### Setting the volume per atom of PdPb2 (I4/mcm) by adjustment of pressure

The objective is a volume per atom of 22.92 Å³ for PdPb2 (I4/mcm), to within 0.02 Å³, by adjusting the pressure. Each run is a PBEsol calculation in VASP. Calculations are available only at the following settings: 0, 0.5, 1 and 1.5 GPa.

At 1 GPa, the initial run gives 22.65 Å³. With the result too low, the next setting is chosen on the side indicated by physics: pressure lowers the volume per atom. The run at 0.5 GPa returns 22.79 Å³. From a straight line through the previous two points, the target should be reached at roughly 0.04 GPa. The next run, at 0 GPa, gives 22.92 Å³. This satisfies the tolerance, and the search is concluded.

A summary of the runs, arranged in the order in which they were made, is given in the following table.

| pressure (GPa) | volume per atom (Å³) |
|---|---|
| 1 | 22.65 |
| 0.5 | 22.79 |
| 0 | 22.92 |